This search looks for the pressure at which LiF (rock salt) has a volume per atom of 8.319 Å³, within 0.040 Å³. Each run uses WC in GPAW. Runs are available only at 0, 2.5, 5, 7.5 and 10 GPa.

Run one is at 5 GPa and gives 7.846 Å³. The last result was too low. The next setting was chosen on the side indicated by a known effect. That effect is that pressure lowers the volume per atom. With 0 GPa, the value is 8.330 Å³.

The search finished after two runs. The last result is within the tolerance. By interpolation, the setting for exactly 8.319 Å³ is about 0.11 GPa.